We ask at which pressure the bulk modulus of HfN (rock salt) reaches 292 GPa, within 3 GPa, and answer this with calculations using PBEsol in VASP 6.6.1. Runs are available at 0, 3, 6 and 12 GPa and at no other settings.

The first run, at 3 GPa, gives 307 GPa.

The first value is too high, but the way down is not yet clear. A run at 0 GPa gives 294 GPa. The value now falls within the tolerance, which ends the search after two runs.